### Finding the biaxial strain in the (0001) plane that gives BN (P6_3/mmc) a target minimum direct gap

Here I determine, with vdW-DF-C09 calculations in SIESTA, the biaxial strain in the (0001) plane at which BN (P6_3/mmc) has a minimum direct gap of 3.50 eV within 0.01 eV. I used structures that had been relaxed beforehand with rVV10. My calculations cover -1, -0.5, 0, +0.5 and +1 % and nothing else.

At −1 %, the first result is 3.62 eV. At the extreme setting used first, the computed value is too high. The remaining settings lie on a single side, and −0.5 % is taken next. It gives 3.58 eV. A straight line through the last two runs reaches the target at about +0.50 %. The nearest available setting is +0.5 %, which gives 3.50 eV. This result is within the tolerance, which ends the search after three runs.